The band gap of crystals that contain zinc: locating a chosen value

Here 15 crystals that contain zinc are searched for a band gap of 0.635 eV, within 0.100 eV, with one candidate at a time calculated by r2SCAN in VASP 6.6.1.

Already known for each candidate is the mean atomic mass, given in the following table.

| candidate | mean atomic mass (u) |
|---|---|
| Mg3Zn2CdTe6 (P31m) | 90.1 |
| Sc2ZnSnN4 (Pm) | 41.3 |
| Zn5PbSe6 (P3m1) | 84.0 |
| ZnCdSi2O6 (R3) | 33.0 |
| CaZn6CdS8 (P-42m) | 50.1 |
| ZnCd2O3 (P-3m1) | 56.4 |
| SrZnO2 (R-3m) | 46.2 |
| Na3YZnSe4 (P-43m) | 59.9 |
| Mg3ZnO4 (Pm-3m) | 25.3 |
| Zn3HgTe2Se2 (Pm) | 101.2 |
| CaZnO2 (I4_1/amd) | 34.4 |
| MgZnS2 (P-4m2) | 38.5 |
| ZnP2C (I-42d) | 34.8 |
| Mg3ZnS4 (P4/mmm) | 33.3 |
| Zn3Cd3TeS5 (P3m1) | 68.4 |

The choice is guided by earlier results for crystals that contain zinc: in these, a higher mean atomic mass mostly comes with a smaller band gap.

First comes ZnCdSi2O6, with a band gap of 3.663 eV. Too high a result calls for a higher mean atomic mass, and Zn3HgTe2Se2, with 101.2 u, gives 0.635 eV. Since this is within the tolerance of the target value, this crystal is the one that was looked for, found after two runs.